Locating a target volume per atom for BN (wurtzite) by scanning the pressure

We determine the pressure at which the volume per atom of BN (wurtzite) reaches 5.795 Å³ within 0.007 Å³, using PBEsol calculations in VASP 6.6.1. Runs are available at 0, 3, 6 and 9 GPa and at no intermediate values.

Initially, at 0 GPa, the value is 5.886 Å³.

Because pressure lowers the volume per atom, a result that is too high points to 6 GPa as the next setting. This run gives 5.797 Å³.

This value is within the tolerance, and the search stops here after two runs.